A lattice parameter a of 3.6092 Å, within 0.0600 Å, is targeted for BN (zinc blende) by varying the share of N replaced by As. All runs were made in Quantum ESPRESSO 7.5 with vdW-DF3-opt2. The available settings are limited to 0, 25, 50, 75 and 100 %.

The initial run was done at 25 % and yields 3.9648 Å. The value is above the target. Since a single run does not show which way to go, a second one was made at 0 %, giving 3.6187 Å. This falls within the tolerance, so the search is complete after two runs.